The aim is to find, among 13 crystals of space group P6_422, a crystal whose maximum zone-centre phonon frequency without LO shift is 282.1 cm⁻¹ within 20.0 cm⁻¹. Each candidate is calculated in turn with PBEsol in VASP. Each candidate comes with a known mean atomic mass:

```json
[
  {"candidate": "CrPb2", "mean atomic mass (u)": 155.47},
  {"candidate": "CrSn2", "mean atomic mass (u)": 96.47},
  {"candidate": "CrC2", "mean atomic mass (u)": 25.34},
  {"candidate": "TiO2", "mean atomic mass (u)": 26.62},
  {"candidate": "MgTe", "mean atomic mass (u)": 75.95},
  {"candidate": "TaRu2", "mean atomic mass (u)": 127.70},
  {"candidate": "CrSi2", "mean atomic mass (u)": 36.06},
  {"candidate": "WSi2", "mean atomic mass (u)": 80.00},
  {"candidate": "VSi2", "mean atomic mass (u)": 35.70},
  {"candidate": "HgTe", "mean atomic mass (u)": 164.09},
  {"candidate": "MoSi2", "mean atomic mass (u)": 50.71},
  {"candidate": "CdTe", "mean atomic mass (u)": 120.00},
  {"candidate": "NbSi2", "mean atomic mass (u)": 49.69}
]
```

The choice rests on earlier results for crystals of space group P6_422, in which a higher mean atomic mass mostly comes with a lower maximum zone-centre phonon frequency without LO shift.

First up is MoSi2, with a result of 416.6 cm⁻¹. The result is too high. Next is MgTe, whose mean atomic mass is higher at 75.95 u, and it gives 295.5 cm⁻¹. That meets the target: MgTe, with 295.5 cm⁻¹, found in two runs.